Question: which of 14 crystals of four elements has a maximum zone-centre phonon frequency without LO shift of 470 cm⁻¹, within 30 cm⁻¹? The maximum zone-centre phonon frequency without LO shift is calculated for one candidate at a time, with MACE-MPA-0 in MACE.

Earlier calculations give the volume per atom of each candidate:

```
candidate     structure  volume per atom (Å³)
CdCu2SnO4         P-3m1                14.975
HfCo6Si3Ge3       P-6m2                12.649
Sc2Al3BN6          P3m1                11.158
SrCaTi2O6         Fm-3m                12.014
Cd2Ag4AuPd         R-3m                18.354
SrZrAl2O6          Imm2                10.651
YGaIn2Sb4          Pmm2                27.484
Ni3PdSi3Ge           Pm                13.168
La3Al2Ga2Cl          Cm                24.790
ZrHf2C2N           P3m1                12.401
CaLi4Se2I2       P4/mmm                27.510
Zr4AlCdC2         P-6m2                17.914
V2MnCoBi2           R3m                17.842
Ba2Ti2Te3Se3      P-6m2                29.925
```

Earlier results for crystals of four elements show that those with a larger volume per atom mostly have a lower maximum zone-centre phonon frequency without LO shift. This guides the choice. The first calculation, for YGaIn2Sb4, gives 160 cm⁻¹. The result is below target. Next comes Cd2Ag4AuPd, whose volume per atom is smaller at 18.354 Å³, and it gives 139 cm⁻¹. For Cd2Ag4AuPd the value went the wrong way. The volume per atom alone does not decide the outcome. To bring the value up, SrZrAl2O6 is chosen (volume per atom 10.651 Å³, smaller). Result: 747 cm⁻¹. Drawing a straight line through the two latest points gives a volume per atom of roughly 14.160 Å³. CdCu2SnO4, with 14.975 Å³, is nearest and yields 642 cm⁻¹. The result is above target. Next comes Zr4AlCdC2, whose volume per atom is larger at 17.914 Å³, and it gives 467 cm⁻¹. This is the crystal that was looked for, so the search stops here.